## Screening of crystals of space group Pm that contain silicon for a chosen value of the density

Using VASP 6.6.1 at the PBEsol level, I search 11 crystals of space group Pm that contain silicon for a density of 7.4 g/cm³, with a tolerance of 0.2 g/cm³, calculating one candidate at a time.

I use the known mean atomic mass of the candidates, given below, to guide the search.

| candidate | mean atomic mass (u) |
|---|---|
| ZrPtSiGe | 97 |
| Nb7NiSi8 | 58 |
| VPt4Si3 | 114 |
| NiPdRu2Si4 | 60 |
| TiV3Pd4Si4 | 62 |
| ZnIn6SiN8 | 56 |
| NiPd2IrSi4 | 72 |
| Co2Ni2SiGe3 | 60 |
| NiIr3Si3Ge | 99 |
| ZrTi3Si3Ge | 49 |
| HfSi2SnO8 | 40 |

Among crystals of space group Pm that contain silicon, a higher mean atomic mass has mostly gone with a higher density in earlier results, and I rely on this to choose among the candidates. The first candidate is ZrTi3Si3Ge, for which I obtain 5.2 g/cm³. The value lies below the target, so I select NiPd2IrSi4, with a higher mean atomic mass of 72 u. I find 8.7 g/cm³. The last two results, joined by a straight line, place the target at a mean atomic mass of roughly 63 u. I take TiV3Pd4Si4, whose mean atomic mass of 62 u is closest, and obtain 7.4 g/cm³. This crystal matches the target of 7.4 g/cm³ within the tolerance, so it is the one I was looking for. The search took three runs.